Aim: to find the pressure at which the mean nearest-neighbour distance of TaNbV2Si4 (Pmmm) reaches 2.493 Å, within 0.002 Å. Method: PBEsol calculations in VASP 6.6.1. No setting other than 0, 4, 8 and 16 GPa can be used in the runs.

The first run is made at 8 GPa and gives 2.482 Å.

At this stage the result is too low, and pressure usually brings the atoms closer together. Setting 4 GPa is therefore run next. It gives 2.493 Å.

This is within the tolerance, and the search ends.